This section looks for a crystal among 13 crystals that contain bromine whose band gap is 2.141 eV, within 0.200 eV. Candidates are calculated one after another with PBE in FLEUR. Before these calculations, the crystal structures had been relaxed with r2SCAN. Known values of mean atomic mass for all candidates are listed here.

```
candidate     structure  mean atomic mass (u)
K2PbPBr            Cmmm                 79.25
Cs3Mg3Br5Cl4        P-1                 67.53
Pb4IBr7              Cm                126.25
Li2BrCl            R-3m                 32.31
Ca4IBr7              Cm                 70.55
RbBr          CsCl type                 82.69
CsBaBr3            Pnma                101.99
CsHgIBr2         P4/mmm                124.04
ScBr3         ReO3 type                 71.17
TlBr               Cmcm                142.14
Li2BrCl          P4/mmm                 32.31
SrBr2            rutile                 82.48
InBr               Cmcm                 97.36
```

Among crystals that contain bromine, a higher mean atomic mass has mostly gone with a smaller band gap in earlier results, and the search uses this as a guide. The search begins with CsBaBr3, which gives 4.417 eV. That is too high, so a crystal with a higher mean atomic mass comes next: TlBr, with 142.14 u. It gives 2.122 eV. The search ends here, since this crystal meets the target of 2.141 eV.